Finding a crystal with the right band gap among crystals that contain oxygen

We have 13 crystals that contain oxygen and want the one whose band gap is 5.64 eV, within 0.20 eV. Each candidate gets its own PW91 calculation in SIESTA 5.4.2, one after another.

The table below gives the mean atomic mass, which we already have for each candidate.

| candidate | mean atomic mass (u) |
|---|---|
| SiO2 (Fd-3m) | 20.03 |
| NbO2 (rutile) | 41.63 |
| ZrTiO4 (Cmmm) | 33.85 |
| KTaO3 (cubic perovskite) | 53.61 |
| SiO2 (P1) | 20.03 |
| NaLaTi2O6 (P4/mmm) | 35.36 |
| MgZn2O3 (P6_3mc) | 33.84 |
| MgZn3O4 (Cm) | 35.56 |
| Mg2ZnCdO4 (P4mm) | 36.30 |
| W2SnO8 (Cmmm) | 55.85 |
| BaCaHf2O6 (I-42m) | 63.04 |
| LiRhO2 (R-3m) | 35.46 |
| YVO4 (I4_1/a) | 33.97 |

We lean on earlier results for crystals that contain oxygen here, which show that those with a higher mean atomic mass mostly have a smaller band gap.

The first candidate is MgZn3O4, with a band gap of 1.43 eV. The value is too low. The next choice is therefore SiO2 (Fd-3m), which has a lower mean atomic mass of 20.03 u, and its result is 5.76 eV. With that result, close to 5.64 eV, this crystal is the one the search was looking for.